InAs (wurtzite) with the thickness of a film with (10-10) faces varied to match a required ionisation energy

We wanted to find the thickness of a film with (10-10) faces at which the ionisation energy of InAs (wurtzite) came to 4.874 eV, within 0.009 eV, and answered this with PBEsol calculations in GPAW 26.7.0. Calculations were limited to the settings 3.7, 7.4, 11.1 and 14.9 Å.

We began at 7.4 Å and obtained 4.918 eV. Too high, but one run alone did not reveal which way to move. A run at 14.9 Å followed and gave 4.849 eV. The target lay between the results at 7.4 Å and 14.9 Å, so the next run was made at 11.1 Å, between the two. It gave 4.872 eV. This was within the tolerance of the target, and the search ended after three runs.